At which biaxial strain in the (001) plane does the Fermi velocity of TiAlPt2 (P4/mmm) come to 4.447 ×10⁵ m/s, within 0.050 ×10⁵ m/s? We answer this with rev-vdW-DF2 calculations in VASP. We can only run the calculation at -3, -2, -1 and 0 %.

We start at 0 %, which gives 3.494 ×10⁵ m/s. A first run at the outermost setting gave a value that was too low. The only way to go from there is toward the other end, so we tried -1 % next and got 3.738 ×10⁵ m/s. The last step helped but did not go far enough, so we move on to -2 %. The result there is 4.075 ×10⁵ m/s. The linear estimate from the last two runs is about -3.1 %. The nearest setting we can use is -3 %, and it gives 4.434 ×10⁵ m/s. That is within the tolerance, so the search stops here.